Using VASP with PBEsol, we calculate the effective hole mass of 16 crystals of space group I-42m, one at a time, until one reaches 0.63 mₑ within 0.08 mₑ. The table below lists the band gap for every candidate, taken from earlier calculations.

| candidate | band gap (eV) |
|---|---|
| RbYSn2O6 | 1.472 |
| CdCu2SiSe4 | 0.347 |
| Zr3GeO8 | 4.037 |
| Mg2AlCuSe4 | 1.380 |
| AlGaTl2Se4 | 0.311 |
| Mg2Sc2GaInC4 | 0.365 |
| Zr2GeSnO8 | 2.482 |
| MgZn3Se4 | 1.517 |
| MgZn3Te4 | 1.412 |
| NaLaZr2O6 | 3.721 |
| CaSc2ZrO6 | 2.668 |
| Rb2ScInSe4 | 2.098 |
| KLaHf2O6 | 4.070 |
| GaCd2AgTe4 | 0.444 |
| MgZn3S4 | 2.347 |
| GaCd2AgSe4 | 0.319 |

We are guided by a trend from earlier results for crystals of space group I-42m: a larger band gap mostly comes with a larger effective hole mass.

Starting with KLaHf2O6, we obtain an effective hole mass of 1.24 mₑ. To bring the value down, the search moves to a smaller band gap and takes NaLaZr2O6 (3.721 eV), which gives 1.20 mₑ. The value is above the target. The next candidate should have a smaller band gap. Zr2GeSnO8 has 2.482 eV, and it gives 2.01 mₑ. Against expectation, Zr2GeSnO8 moved the result away from the target. The band gap is clearly only part of the picture, and we continue. To bring the value down, the search moves to a smaller band gap and takes GaCd2AgTe4 (0.444 eV), which gives 0.13 mₑ. By a linear estimate the target lies at a band gap of about 0.986 eV. Mg2AlCuSe4 (1.380 eV) is the nearest candidate left and gives 0.60 mₑ. This crystal is the one we were looking for, and the search ends here after five runs.